Calculations with PBE (VASP) are used to find the pressure that brings the density of NaCoO2 (R-3m) to 5.473 g/cm³, within 0.030 g/cm³. Calculations are available only at the following settings: 0, 5, 10, 15 and 20 GPa.

At 0 GPa, the initial calculation yields 4.900 g/cm³. The result so far is too low. Given that pressure raises the density, 5 GPa is chosen next and yields 5.069 g/cm³. Taking the last two results as linear gives about 17.0 GPa for the target. The nearest available setting is 15 GPa, with 5.359 g/cm³. The linear estimate is 18.9 GPa. The nearest setting, 20 GPa, is calculated next and gives 5.486 g/cm³. This lies within the tolerance, and the search ends.